At which share of Cd replaced by Mg does the lattice parameter a of ZnCdO2 (P3m1) reach 3.32 Å, within 0.01 Å? We answer this with AM05 calculations in VASP. The choice is limited to 0, 33.3, 66.7 and 100 %. A run at a setting in between is not possible.

We begin with 0 % and obtain 3.39 Å. The first run used the setting at one end of the range, and its result was too high. Only settings on one side remain. The next run uses 66.7 % and gives 3.32 Å. This is close enough to 3.32 Å. The search ends after two runs.